For CdS (zinc blende), the pressure is varied until the band gap comes to 1.99 eV within 0.03 eV, with each run calculated by r2SCAN in the unnamed plane-wave code. We can run the calculations at -2, -1, 0, 0.9, 2.1, 4.5, 9, 15, 22.5 and 30 GPa, and at no other settings.

The first run, at −1 GPa, gives 1.50 eV. Since the value is too low and a single run gives no direction, 0 GPa is tried next, with a result of 1.54 eV. The linear estimate through the last two points is about 11.25 GPa. At 9 GPa, the nearest setting available, the result is 1.80 eV.

Next, 15 GPa is chosen as the setting nearest to 15.58 GPa, where a straight line through the last two runs meets the target. It gives 1.90 eV. Following a linear estimate from the last two results, the target lies near 20.40 GPa, so the next run is at 22.5 GPa. It gives 2.00 eV. This lies within the tolerance, so the search ends here.